**On the strain along [0001] under uniaxial stress required for a given mean nearest-neighbour distance of Mg2ZnO3 (P-3m1)**

The aim is to find the strain along [0001] under uniaxial stress at which the mean nearest-neighbour distance of Mg2ZnO3 (P-3m1) equals 2.0992 Å, within a tolerance of 0.0006 Å. The calculations use r2SCAN in the unnamed code. The set of settings at which calculations were possible is limited to -1.6, -0.8, 0, +0.8 and +1.6 %.

At -1.6 %, the initial run yields 2.0980 Å.

At this stage the result is too low. It is known that stretching a crystal usually moves its atoms apart, and the search therefore moves to -0.8 %. This setting gives 2.1010 Å.

No setting satisfies the requirement. The target, 2.0992 Å, falls between the results obtained with the neighbouring settings -1.6 % and -0.8 %, and neither is within the tolerance. Setting -1.6 % comes nearest, with 2.0980 Å. Interpolating linearly between the two gives approximately -1.28 %.